At what pressure does CuAuO2 (R-3m) get a lattice parameter c of 18.1881 Å, within 0.0040 Å? Calculations with r2SCAN in VASP answer that. Runs were only possible at 0, 2, 4, 6 and 8 GPa, so the answer is limited to those points.

I began at 0 GPa and got 18.2430 Å. The value so far is too high. Since pressure usually shortens the lattice parameters, the next setting to try is 2 GPa, which gave 18.2215 Å.

Linearly, the last two runs point to about 5.1 GPa. I used 6 GPa, the nearest setting, and got 18.1876 Å. That matches 18.1881 Å within tolerance, so the search is done.